For CuF2 (single layer), we search for the biaxial strain in its plane that gives a band gap of 3.537 eV, within 0.008 eV, using PBE+U+D3(BJ) as implemented in GPAW. We compute this quantity only at 0, +1, +2 and +4 %.

A first calculation at 0 % gives 3.588 eV. The search starts at one end of the range, where the value turns out too high. The remaining settings all lie on one side, and the run with +2 % returns 3.538 eV. This result lies within the tolerance, and the search ends.